Question: what biaxial strain in the (11-20) plane gives Zr5Al2C3 (R-3m) a volume per atom of 16.366 Å³, within 0.040 Å³? The runs below use PBEsol as implemented in the unnamed code. I can run calculations only at the following settings: -1.6, -0.8, 0, +0.8 and +1.6 %.

The first run, at 0 %, gives 16.178 Å³. So far the result is too low. Because stretching a crystal usually gives it more volume, the next run used +1.6 %. It gives 16.577 Å³. From a straight line through the last two points, the target lies at roughly +0.75 %. I use +0.8 % and get 16.375 Å³. This result lies within the tolerance of the target, and I stop after three runs.